Which share of In replaced by Al brings the lattice parameter a of Sc3In2N5 (R-3m) to 5.4565 Å? We accept anything within 0.0200 Å. To find out, we run PET-MAD-S 1.6 in UPET. Nothing between the listed points is computed. The available settings are 0, 25, 50, 75 and 100 %.

First try: 0 %. That gives 5.5924 Å. With the extreme setting yielding an excessive value in the first run, the remaining candidates all lie on a single side. The subsequent calculation at 25 % returns 5.5305 Å.

From a straight line through the last two runs, the target sits at roughly 55 %. Running at 50 %, the closest option, gives 5.4680 Å. This is close enough to 5.4565 Å. We are done, after three runs.

Below is the full list of runs. Each row is one run, in the order it was made.

```
share replaced (%)   a (Å)
0                   5.5924
25                  5.5305
50                  5.4680
```